Searching among crystals of four elements for a chosen volume per atom

Which of 9 crystals of four elements has a volume per atom of 15.80 Å³, within 0.30 Å³? Calculations with MACE-MPA-0 in MACE 0.3.16, one candidate at a time, can find out. The table below lists the mean atomic mass of each candidate, known beforehand.

| candidate | structure | mean atomic mass (u) |
|---|---|---|
| Y2ScInN4 | R3m | 49.2 |
| KScHf2O6 | C2/m | 53.7 |
| Ta2NbSi4Ge2 | C2 | 79.2 |
| TiCoPt2Si4 | Pm | 76.2 |
| HfTiGe2O6 | P4/mmm | 46.8 |
| ZrInCuBi | P4/nmm | 119.6 |
| HfTa3Si3Ge | Pm | 109.8 |
| Zn4Te2SeS | P4mm | 78.5 |
| Ta2InCuO6 | R32 | 63.6 |

Guided by earlier results for crystals of four elements, the search relies on the finding that those with a higher mean atomic mass mostly show a larger volume per atom.

Starting with HfTiGe2O6, the calculation gives 12.95 Å³.

To bring the value up, a crystal with a higher mean atomic mass is chosen: TiCoPt2Si4, at 76.2 u. It gives 14.47 Å³.

The last two points suggest, along a straight line, a mean atomic mass near 101.9 u. Among those left, HfTa3Si3Ge is closest at 109.8 u, and its result is 15.91 Å³.

This crystal fits, and the search ends here.